Mean nearest-neighbour distance across crystals of space group I4/mmm: looking for a match to the target

Using revPBE in SIESTA 5.4.2, the mean nearest-neighbour distance was calculated for one candidate at a time, to find which of 11 crystals of space group I4/mmm reaches 2.1757 Å, within 0.0400 Å. Below are the candidates with their mean atomic mass, a property known in advance.

```
candidate  mean atomic mass (u)
LaPd2As2                    100
BaRu2Bi2                    151
LaCo2Ge2                     80
ZnIr2B2                      94
Sr3Hf2O7                     61
Pt2Si                       139
Hg                          201
Sc4AlN5                      28
LaAl4                        49
In3Sn                       116
Ti2W3                       129
```

The choice is guided by earlier results for crystals of space group I4/mmm. In these, crystals with a higher mean atomic mass mostly also have a larger mean nearest-neighbour distance. The search begins with LaAl4, which gives 2.7685 Å. Too high, so we looked for a lower mean atomic mass. The choice is Sc4AlN5, whose mean atomic mass is 28 u, and the result is 2.1609 Å. So this is the crystal we were after, and no further candidates need checking.